Using VASP with PBE+D3(BJ), a series of runs for SnO (P4/nmm) was made to locate the biaxial strain in the (001) plane that gives a volume per atom of 17.715 Å³ to within 0.020 Å³. At 0, +0.5, +1 and +1.5 %, and at no other setting, runs could be performed.

Starting at 0 %, the calculation yields 17.476 Å³. The value obtained so far is too low. Since stretching a crystal usually gives it more volume, the next run uses +0.5 %, which gives 17.590 Å³.

Joining the last two runs by a straight line gives an estimate of about +1.05 %, and the closest setting that can be used, +1 %, gives 17.704 Å³. This lies within the tolerance, so the search ends here.

For reference, the runs discussed above are summarized below in chronological order.

```
strain (%)  volume per atom (Å³)
0                         17.476
0.5                       17.590
1                         17.704
```